Candidates: 12 films that contain boron. Wanted: an electron affinity of 2.35 eV, tolerance 0.09 eV. The electron affinity is computed candidate by candidate with HSE06@PBE in GPAW. Relaxation of the structures preceded these runs and used r2SCAN.

Earlier calculations give the band gap for every candidate. These values are listed here.

| candidate | crystal structure | film | band gap (eV) |
|---|---|---|---|
| LiBC(11-20) | P6_3/mmc | 4.1 Å | 0.911 |
| BN(110) | zinc blende | 3.8 Å | 1.946 |
| BP(10-10) | wurtzite | 13.8 Å | 1.251 |
| Al2BAsP2(100) | I-4m2 | 3.6 Å | 2.511 |
| RbBSe3(001) | P2_1/c | 11.9 Å | 2.545 |
| B3P2N(100) | Imm2 | 9.0 Å | 1.976 |
| ZrBN2Cl(100) | I-4m2 | 5.9 Å | 3.375 |
| AlBPN(11-20) | P3m1 | 9.5 Å | 2.408 |
| Al2In2BP5(010) | Cm | 7.7 Å | 1.967 |
| AlBN2(11-20) | R3m | 7.1 Å | 3.400 |
| AlB2N3(010) | Cc | 8.0 Å | 3.745 |
| AlB3P2N2(010) | Cm | 4.6 Å | 1.308 |

Earlier results for films that contain boron show a trend. Those with a larger band gap mostly have a smaller electron affinity. This guides the choice of the next candidate.

Candidate 1 is BN(110). The calculated electron affinity is 5.21 eV.

That is too high. Next comes a crystal with a larger band gap: AlB2N3(010), at 3.745 eV. It gives 2.39 eV.

This is the crystal that was looked for. The search ends here.